### A target band gap among crystals that contain fluorine

Using LDA in FLEUR, we work through 17 crystals that contain fluorine, one at a time, in search of a band gap of 2.93 eV within 0.30 eV. A relaxation with r2SCAN provides the crystal structures used here. The mean atomic mass of each candidate is already known and appears in the following table.

```
candidate	structure	mean atomic mass (u)
CuGePF	P4/mmm	47
Ba2CuO2F	R-3m	65
MgF2	rutile	21
KF	rock salt	29
TiClF3	cubic perovskite	28
Ag5Br4F	I4/mmm	88
KCoF3	P4/mmm	31
BaBrF	P4/nmm	79
Ca2OF2	Cmmm	27
CaF2	Pnma	26
CaMgBiF	P4/nmm	73
CaHgBiF	P4/nmm	117
CsF	rock salt	76
Sr2OF2	Cmmm	46
CsCdF3	cubic perovskite	60
ZnF2	P4_2/mnm	34
CaF2	Pnnm	26
```

The choice follows a trend from earlier results for crystals that contain fluorine: where the mean atomic mass is higher, the band gap is mostly smaller.

Our first calculation, for CaF2 (Pnnm), gives a band gap of 6.49 eV.

The value exceeds the target, so we move to Ba2CuO2F, whose mean atomic mass of 65 u is higher. It gives 2.12 eV.

A straight line through the last two results puts the target at a mean atomic mass of about 58 u. Of the remaining candidates, CsCdF3 comes closest, with 60 u, and gives 3.04 eV.

This crystal meets the target of 2.93 eV, and the search stops.